The aim was to find which of 13 crystals that contain hafnium had a mean nearest-neighbour distance of 2.01 Å, within 0.02 Å. The mean nearest-neighbour distance was calculated with PET-OMAD-S+D3(BJ) in UPET 0.3.1, one candidate at a time. Each candidate was listed with its mean atomic mass, which was known beforehand.

| candidate | structure | mean atomic mass (u) |
|---|---|---|
| HfTiSi2O8 | Pmmm | 34.2 |
| Zr2HfTiO8 | Cmm2 | 44.7 |
| HfO2 | P2_1/c | 70.2 |
| HfCl4 | P2/c | 64.1 |
| HfSi2O6 | C222 | 36.7 |
| HfTiSi4C6 | P3m1 | 34.2 |
| BaCaHfTiO6 | I-4 | 50.0 |
| Sr2HfTiO6 | Amm2 | 49.8 |
| Zr3HfO8 | Pmm2 | 48.3 |
| HfSi4GeO12 | C2 | 30.9 |
| NaSrHfBiO6 | F-43m | 59.4 |
| Hf2GeSnO8 | Immm | 56.4 |
| Hf3Si3N8 | P-6 | 52.3 |

In earlier results for crystals that contain hafnium, those with a higher mean atomic mass had mostly shown a larger mean nearest-neighbour distance. The candidates were selected on this basis. The first candidate was Zr3HfO8, with a mean nearest-neighbour distance of 2.06 Å. This was too high, so a crystal with a lower mean atomic mass came next: Zr2HfTiO8, with 44.7 u. It gave 2.01 Å. This crystal was the one sought, and no further candidates were examined.